## Which thickness of a film with (001) faces gives Pd3B (Pnma) the wanted mean nearest-neighbour distance

At which thickness of a film with (001) faces does the mean nearest-neighbour distance of Pd3B (Pnma) reach 2.0363 Å, within 0.0030 Å? We answer this with PET-MAD-S 1.6 calculations in UPET 0.3.1. The available runs cover 4.8, 7.2, 9.7 and 12.1 Å and no other settings.

The search begins at 7.2 Å, which gives 2.0776 Å. The first value is too high, and one point gives no direction. The run at 12.1 Å returns 2.1052 Å. Wrong direction: the next run goes to 4.8 Å, on the opposite side, and yields 2.0364 Å. The result is close enough to 2.0363 Å, and no further runs are needed.